Which biaxial strain in the (110) plane puts the strain normal to the plane of Ni3Si (Cu3Au type) where we want it

We want the biaxial strain in the (110) plane at which Ni3Si (Cu3Au type) has a strain normal to the plane of −1.291 %, give or take 0.100 %. The runs below use PBEsol in the unnamed plane-wave code. The choice is limited to -2, -1, +1 and +2 %, so any answer has to be one of those.

The first run, at −2 %, gives 1.667 %. The value so far is too high. Since a crystal that is stretched in a plane usually gets thinner across it, the next setting to try is −1 %, and that gives 0.778 %.

Drawing a straight line through the last two points puts the target near +1.3 %. The closest setting I can use is +1 %, and it gives −0.685 %. A linear estimate from the last two runs says about +1.8 %. So the next run is at +2 %, the nearest available, giving −1.296 %. The result is within the tolerance around the target, which ends the search after four runs.